## Setting the mean nearest-neighbour distance of HfTi3O8 (Immm) by adjustment of the biaxial strain in the (001) plane

For HfTi3O8 (Immm), the aim is a mean nearest-neighbour distance of 1.9739 Å, within 0.0020 Å, and the quantity to be varied is the biaxial strain in the (001) plane. The calculations were carried out at the PBE level in VASP 6.6.1. Calculations are, however, available only at 0, +1.2, +2.4 and +3.6 %, so the answer must be drawn from these settings alone.

At +3.6 %, the calculation yields 2.0128 Å. Because stretching a crystal usually moves its atoms apart, a value that is too high indicates which side of the range to explore. The next run, at +2.4 %, yields 2.0001 Å.

Drawing a straight line through the two most recent results, one expects the target at roughly −0.1 %. At 0 %, the nearest available setting, the value is 1.9747 Å. With 1.9747 Å at 0 %, the target of 1.9739 Å is met, after three runs.